Memo: pressure needed to reach a target lattice parameter c for FeF2 (rutile)

To find the pressure that brings the lattice parameter c of FeF2 (rutile) to 3.3052 Å (within 0.0030 Å), a series of r2SCAN calculations was run in the unnamed plane-wave code. Only the following settings can be checked: 0, 5, 10 and 15 GPa.

Run 1 was made at 0 GPa and gave 3.3275 Å.

Current result: too high. It is known that pressure usually shortens the lattice parameters. That points to 5 GPa, which gives 3.3061 Å. The result meets the target (3.3052 Å) within tolerance. Search complete.